### Share of Ag replaced by Na and the density of AgBr (rock salt): locating a target value

Exercise: at which share of Ag replaced by Na does the density of AgBr (rock salt) reach 3.36 g/cm³, within 0.20 g/cm³? We answer this with calculations using PET-OMAD-S in UPET 0.3.1. The runs can be done at 0, 50, 75 and 100 %. No other settings are possible.

The first run is at 0 %. It gives 6.82 g/cm³. Since the first run sits at the end of the range and gives a value that is too high, only one direction is open. We try 50 %. This gives 5.02 g/cm³.

A straight line through the last two runs reaches the target at about 96 %. The nearest setting available is 100 %. It gives 3.27 g/cm³. That is within the tolerance, and no further run is needed.

For reference, the runs are listed below in the order in which they were made.

| share replaced (%) | density (g/cm³) |
|---|---|
| 0 | 6.82 |
| 50 | 5.02 |
| 100 | 3.27 |